### Finding the right pressure for a chosen lattice parameter a in In2Co (Fddd)

At which pressure does the lattice parameter a of In2Co (Fddd) reach 5.13 Å, within 0.01 Å? Calculations with r2SCAN in the unnamed code can answer this. Runs were possible at a fixed set of settings only. These were 0, 2.5, 5, 7.5 and 10 GPa.

The first run is at 10 GPa. It gives 5.05 Å.

It is known that pressure usually shortens the lattice parameters. With the value too low, the search turns to 5 GPa. The result there is 5.10 Å.

Fitting a straight line to the last two runs gives about 2.0 GPa. So the next run is at 2.5 GPa. It gives 5.13 Å.

That meets the target of 5.13 Å, so the search is over.